At which number of layers does the band gap of WSe2 (R3m) reach 1.10 eV, within 0.03 eV? We answer this with PBE calculations in PySCF 2.15.1. A relaxation with rev-vdW-DF2 precedes these calculations and fixes the crystal structures. Our calculations admit no settings other than 1, 2, 3 and 5 layers.

At 1 layer, the starting point, the calculation yields 1.65 eV. An extreme setting starts the search, and its result exceeds the target. This leaves candidates on one side only. Among them, 3 layers comes next and gives 1.22 eV. The previous step moves toward the target but stops short of it. A run further on, at 5 layers, returns 1.08 eV. The value falls within the tolerance, which concludes the search.